Determination of the pressure that yields a target lattice parameter a in SrTiAl2O6 (R32)

For SrTiAl2O6 (R32), the pressure is sought that yields a lattice parameter a of 5.187 Å, with a tolerance of 0.003 Å. Answers are obtained from SevenNet-0+D3(BJ) calculations carried out with SevenNet 0.13.0. The available runs are restricted to settings of 0, 2.5, 5 and 7.5 GPa.

At 0 GPa, the first result is 5.206 Å. The value obtained so far is too high. Since pressure usually shortens the lattice parameters, the next run used 5 GPa, which gave 5.166 Å. A linear estimate from the last two runs gives about 2.4 GPa. The nearest setting that can be used is 2.5 GPa, yielding 5.186 Å. This falls within the tolerance, and the search is accordingly concluded.